**Searching crystals that contain phosphorus for a crystal with a wanted band gap**

We search 8 crystals that contain phosphorus for one with a band gap of 2.37 eV (to within 0.05 eV), calculating candidates one by one with evGW0@r2SCAN in VASP 6.6.1. Structural relaxation was done separately, with r2SCAN. Each candidate's mean atomic mass is already available, as shown below.

| candidate | mean atomic mass (u) |
|---|---|
| Al3In2As4P (Imm2) | 64.1 |
| PNO (Cc) | 20.3 |
| GaBP2 (P3m1) | 35.6 |
| In6SbAsP4 (C222) | 84.1 |
| AlInBP3 (Cm) | 40.9 |
| Sc2In2P3F3 (C2) | 46.9 |
| AlGa2P3 (I-4m2) | 43.2 |
| AlBPN (P3m1) | 20.7 |

Among crystals that contain phosphorus, a higher mean atomic mass has mostly gone with a smaller band gap in earlier results. We use this to pick candidates.

The first candidate is Sc2In2P3F3, with a band gap of 1.42 eV.

The result is below the target. Next is GaBP2, with a lower mean atomic mass of 35.6 u, giving 1.04 eV.

For GaBP2, the value went the wrong way despite its mean atomic mass, which shows that other factors matter too. The search goes on. Since the value falls short, we try AlBPN, whose mean atomic mass is lower at 20.7 u. It gives 2.37 eV.

With this result the crystal meets the target of 2.37 eV, and we stop after three runs.